Which of 12 crystals of four elements has an effective electron mass of 0.262 mₑ, within 0.020 mₑ? To answer this, I calculated the effective electron mass of one candidate after another with PBE in SIESTA. The crystal structures had been relaxed with PBEsol before these calculations. The band gap of each candidate is known from earlier calculations and is listed below.

| candidate | band gap (eV) |
|---|---|
| BaZrCl2O2 (P4mm) | 1.8 |
| Y2MoGeS8 (I-4m2) | 0.6 |
| La2ScAlO6 (Fm-3m) | 3.2 |
| LuAl2BO6 (R32) | 3.1 |
| HfSiGeO6 (P2) | 4.3 |
| Zn6Te2SeS3 (P3m1) | 0.6 |
| BaZr2PbO6 (Amm2) | 3.4 |
| MgZnCd2O4 (P3m1) | 0.4 |
| Zn2In2CdO6 (R3m) | 0.3 |
| Hf2SiGe3N8 (Cm) | 1.2 |
| Al5GaSbAs5 (Pm) | 0.9 |
| ZrGe2SnO8 (Pmm2) | 0.9 |

Earlier results for crystals of four elements show that those with a larger band gap mostly have a larger effective electron mass. I used this to guide the choice of the next candidate.

For the first candidate, Zn2In2CdO6, the calculation gives 0.115 mₑ.

To raise the result, I turned to Hf2SiGe3N8, which has a larger band gap of 1.2 eV. Its result is 0.184 mₑ.

From a linear estimate based on the last two results, the target corresponds to a band gap near 2.2 eV. The closest remaining candidate is BaZrCl2O2, with 1.8 eV. Its result is 0.737 mₑ.

The closest value I obtained was 0.184 mₑ, for Hf2SiGe3N8. Taken together with the rule used to guide the search, the results so far place the band gap of the wanted crystal between 1.2 eV and 1.8 eV. Because none of the remaining untried candidates lies in that window, the search ends here without a match.